Crystals that contain nickel: locating a target density

Among 10 crystals that contain nickel, the one sought has a density of 7.92 g/cm³, allowing 0.10 g/cm³. Its density is obtained candidate by candidate with PBE in CP2K. Known values of mean atomic mass for all candidates are listed below.

\begin{tabular}{lrr}
\hline
candidate & structure & mean atomic mass (u) \\
\hline
Al2NiW & Heusler & 74.1 \\
NiHg & P4/mmm & 129.6 \\
ZnNi & P4/mmm & 62.0 \\
Al2GaInNi4 & Pmmm & 59.2 \\
Ni3Ag3Sn2 & Pm & 92.1 \\
TaNiGe & P4/nmm & 104.1 \\
In2NiAu & P2/m & 121.3 \\
MgNi2Sn & Heusler & 65.1 \\
AlNi2Mo & Heusler & 60.1 \\
Al2NiCu2Ag3 & Amm2 & 70.4 \\
\hline
\end{tabular}

Earlier results for crystals that contain nickel show that those with a higher mean atomic mass mostly have a higher density. This guides the choice among the candidates.

TaNiGe comes first. Its density is 10.90 g/cm³. With the result too high, MgNi2Sn is chosen for its lower mean atomic mass of 65.1 u. It returns 7.11 g/cm³. The last two points, taken on a straight line, suggest a mean atomic mass of about 73.4 u. The best remaining match is Al2NiW, with 74.1 u, and its result is 8.85 g/cm³. A straight line through the last two results puts the target at a mean atomic mass of about 69.3 u. Of the remaining candidates, Al2NiCu2Ag3 comes nearest (70.4 u) and gives 7.88 g/cm³. This is the crystal the search was looking for, found after four runs.